Screening of crystals with the zinc-blende structure for a given lattice parameter a

Among 15 crystals with the zinc-blende structure, we searched for one with a lattice parameter a of 6.4742 Å to within 0.0800 Å. Each candidate was calculated in turn with SevenNet-0+D3(BJ) as implemented in SevenNet.

The mean atomic mass of each candidate is already known and is listed below.

```
candidate  mean atomic mass (u)
ZnO                        40.7
HgSe                      139.8
CuI                        95.2
ZnSe                       72.2
HgS                       116.3
SiC                        20.0
AuI                       161.9
ZnS                        48.7
AgI                       117.4
BN                         12.4
LiBr                       43.4
CdSe                       95.7
AlN                        20.5
InP                        72.9
MgSe                       51.6
```

Earlier results for crystals with the zinc-blende structure show that those with a higher mean atomic mass mostly have a larger lattice parameter a. This trend guides the choice of candidates.

The first calculation, for InP, gave 5.8891 Å.

Since the value was below the target, we chose a crystal with a higher mean atomic mass. The choice was CdSe, at 95.7 u, which gave 6.1297 Å.

A straight line through the last two results puts the target at a mean atomic mass of about 128.3 u. Of the remaining candidates, AgI comes nearest, at 117.4 u, and it gave 6.5015 Å.

It is therefore the crystal that was looked for. The search required three runs.